We calculate the density of states near the Fermi level of 14 crystals that contain titanium with PBEsol in GPAW 26.7.0, one candidate at a time, until one comes within 0.02 states/eV per atom of 0.71 states/eV per atom. Earlier calculations give the mean nearest-neighbour distance of all candidates, collected in the following table.

| candidate | mean nearest-neighbour distance (Å) |
|---|---|
| TiAlO3 (R3c) | 1.90 |
| Ti4C3N (Pm-3m) | 2.14 |
| TiZn3 (Cu3Au type) | 2.73 |
| TiVSiGe (Pmm2) | 2.58 |
| TiMnSi2Pb2 (C2/m) | 2.67 |
| Ti6SiSnB (P-6) | 2.50 |
| TiAlAgPd (F-43m) | 2.71 |
| Ti2MnFe (P4/mmm) | 2.54 |
| TiNbV2Si4 (Pmmm) | 2.50 |
| KTiO3 (P4mm) | 2.02 |
| Li2TiAu (P4/mmm) | 2.64 |
| TiMnSi2 (Pmn2_1) | 2.40 |
| Ti3TaC4 (Pm-3m) | 2.17 |
| TiTaNbC3 (I4mm) | 2.16 |

Previous results for crystals that contain titanium show density of states near the Fermi level mostly increasing with mean nearest-neighbour distance, so the candidates are chosen with that in mind.

1. We start with TiTaNbC3, which gives 0.33 states/eV per atom.
2. We need to go up, so we try TiZn3, whose mean nearest-neighbour distance of 2.73 Å is larger. The calculation gives 0.77 states/eV per atom.
3. A linear estimate from the last two results points to a mean nearest-neighbour distance of roughly 2.65 Å. We take Li2TiAu, at 2.64 Å the nearest one left, and obtain 0.72 states/eV per atom.

The result lies within the tolerance, which makes this crystal the answer.